A target band gap among crystals that contain germanium

Which of 13 crystals that contain germanium has a band gap of 1.66 eV, within 0.20 eV? Calculations with PBEsol0 in VASP 6.6.1 are run for one candidate at a time. Before these calculations, all structures had been relaxed with PBEsol.

The following table gives the known mean atomic mass of each candidate.

| candidate | structure | mean atomic mass (u) |
|---|---|---|
| Si3GeSeN4O | P1 | 30.8 |
| LiGe2N3 | Cmc2_1 | 32.4 |
| HfNiGe | half-Heusler | 103.3 |
| GeO2 | P3_221 | 34.9 |
| GeO2 | P3_121 | 34.9 |
| Ge2SnO6 | C2 | 40.0 |
| TiGeO4 | P-3m1 | 30.7 |
| Mg2GeSnO6 | R3 | 33.6 |
| HfGeO4 | Cmmm | 52.5 |
| Cd2GeSnO6 | R3 | 51.2 |
| HfSiGeN4 | I2_12_12_1 | 47.9 |
| TiGe2SnO6 | P4/mmm | 40.8 |
| GeSiC2 | P-4m2 | 31.2 |

Earlier work on crystals that contain germanium links the mean atomic mass to the band gap inversely. Where the mean atomic mass is higher, the band gap mostly falls. This guides the selection.

The first candidate is LiGe2N3. Its band gap comes out as 5.04 eV. The result is above the target. Moving to a higher mean atomic mass leads to HfGeO4, whose mean atomic mass is 52.5 u. The calculation gives 4.01 eV. A linear estimate from the last two results places the target near a mean atomic mass of 98.4 u. The closest remaining candidate is HfNiGe, at 103.3 u. Its result is 1.41 eV. The search ends without a match. The results so far and the rule that guided the search put the mean atomic mass of the wanted crystal between 52.5 u and 103.3 u. None of the untried candidates falls in that range. The closest result was that of HfNiGe, at 1.41 eV.